Memo: density requirement and candidate selection among crystals of four elements

This memo reports a search among 10 crystals of four elements for one with a density of 6.144 g/cm³, to within 0.200 g/cm³. Candidates are calculated one after another with PET-MAD-S 1.6 using UPET. For guidance, the table gives the already known mean atomic mass of every candidate.

| candidate | mean atomic mass (u) |
|---|---|
| Al5In2BN8 (P3m1) | 30.46 |
| TaNbVN3 (P3m1) | 61.14 |
| AlCuSn2P4 (I-4) | 56.48 |
| Cd2HgTe2Se (Imm2) | 126.60 |
| Ga5AsP3N (Cm) | 53.05 |
| TaNbMo2Si4 (Pmmm) | 72.26 |
| NbVCN (P-6m2) | 42.47 |
| Al2GaAs2P (Imm2) | 50.75 |
| Au4SnPbP4 (Amm2) | 123.77 |
| HfTa3WC5 (Imm2) | 96.52 |

As earlier results for crystals of four elements show, a higher mean atomic mass usually means a higher density. Candidates are chosen with this in mind.

1. First up is Au4SnPbP4, at 9.842 g/cm³.
2. With the result too high, the search moves to HfTa3WC5, whose mean atomic mass is 96.52 u, a lower value. It yields 14.365 g/cm³.
3. HfTa3WC5 goes against the rule of thumb, showing that mean atomic mass does not fully determine the result. Further candidates follow. With the result too high, the search moves to Al5In2BN8, whose mean atomic mass is 30.46 u, a lower value. It yields 4.551 g/cm³.
4. On a linear estimate, the target corresponds to a mean atomic mass of about 41.18 u. Running NbVCN, the closest remaining candidate at 42.47 u, gives 6.020 g/cm³.

The crystal meets the requirement, so no further candidates are checked. Total: four runs.